# Setting the band gap of Nb2O5 (Cmmm) through the strain along [100] under uniaxial stress

The goal is a band gap of 1.96 eV for Nb2O5 (Cmmm), within 0.01 eV. We look for the strain along [100] under uniaxial stress that gives it. The runs use r2SCAN in VASP 6.6.1. The geometries were fixed in advance. They had been relaxed with PBE. The catch is that runs exist for -2.4, -1.2, 0, +1.2 and +2.4 % and for nothing in between.

Start with −2.4 %. The value comes out at 1.99 eV.

With the extreme setting yielding an excessive value in the first run, the remaining candidates all lie on a single side. The subsequent calculation at −1.2 % returns 1.96 eV.

This meets the target 1.96 eV within the tolerance. No more runs are needed.